Matching a target band gap within crystals that contain boron

To find a crystal among 9 crystals that contain boron with a band gap of 1.604 eV to within 0.070 eV, sequential PBE+D3(BJ) calculations were carried out in ABINIT. For each candidate, the formation energy had been obtained in earlier calculations. These values are shown below.

| candidate | formation energy (eV/atom) |
|---|---|
| AlB5P6 (P-6m2) | 0.355 |
| GaB3Sb2N2 (Cm) | 0.029 |
| AlB3PN3 (Pmm2) | -0.529 |
| Al2B4PN5 (P-3m1) | -0.288 |
| MgB2I8 (P-3m1) | -0.398 |
| Al2B4SbN5 (P-3m1) | -0.028 |
| AlB5As6 (P-6m2) | 0.658 |
| Al2GaB3N6 (Amm2) | -0.683 |
| Al3B5N8 (Imm2) | -0.748 |

The selection relied on a trend observed earlier for crystals that contain boron: where the formation energy was higher, the band gap was mostly smaller.

We began with Al2B4SbN5, which gave 0.000 eV.

The result fell short of the target, so a candidate with a lower formation energy was calculated next. For Al3B5N8, with -0.748 eV/atom, the result was 1.646 eV.

The result met the target of 1.604 eV within the tolerance, and this crystal was taken as the one sought.